# Matching a wanted ionisation energy within films with (100) faces

We search 10 films with (100) faces for an ionisation energy of 7.019 eV, allowing 0.040 eV. The ionisation energy of each candidate is computed separately with r2SCAN in GPAW 26.7.0. Below is the band gap of each candidate, as obtained in earlier calculations.

| candidate | crystal structure | film | band gap (eV) |
|---|---|---|---|
| Au4IN(100) | I-4m2 | 7.2 Å | 0.97 |
| TiGeO4(100) | I-4m2 | 5.6 Å | 2.65 |
| ZrHfS4(100) | I-4m2 | 7.6 Å | 1.06 |
| ZnCdTe2(100) | Pmn2_1 | 4.5 Å | 2.84 |
| CdBiS2Br(100) | C2/m | 13.3 Å | 1.16 |
| CdHgS2(100) | Pca2_1 | 7.2 Å | 1.67 |
| RbAuI3(100) | C2/m | 11.7 Å | 0.89 |
| AlIn2SbAs2(100) | Imm2 | 4.4 Å | 1.65 |
| AlGa2Sb2As(100) | Imm2 | 6.4 Å | 0.21 |
| InCl(100) | Cmcm | 4.3 Å | 2.86 |

Among films with (100) faces, a larger band gap has mostly gone with a higher ionisation energy in earlier results, and the search uses this as a guide.

1. Starting with ZrHfS4(100), we obtain 5.966 eV.
2. The result falls short of the target. We move to a larger band gap and take TiGeO4(100) (2.65 eV), which yields 7.013 eV.

This crystal falls within the tolerance and is therefore the match. The search took two runs.